The biaxial strain in the (0001) plane that gives ZrTiPb2O6 (R3m) a chosen density

Calculations with PBE, run in the unnamed code, were used to find the biaxial strain in the (0001) plane that brings the density of ZrTiPb2O6 (R3m) to 7.721 g/cm³, allowing a deviation of 0.010 g/cm³. Calculations for this entry are available only at -1, -0.5, 0, +0.5 and +1 %.

The opening run is made at 0 % and comes out at 7.778 g/cm³. Given that stretching a crystal usually lowers its density, a result that is too high calls for a move toward +1 %. The run there gives 7.673 g/cm³. A straight line through the last two runs reaches the target at about +0.54 %. The nearest available setting is +0.5 %, which gives 7.725 g/cm³. This result lies within the tolerance, and the search ends.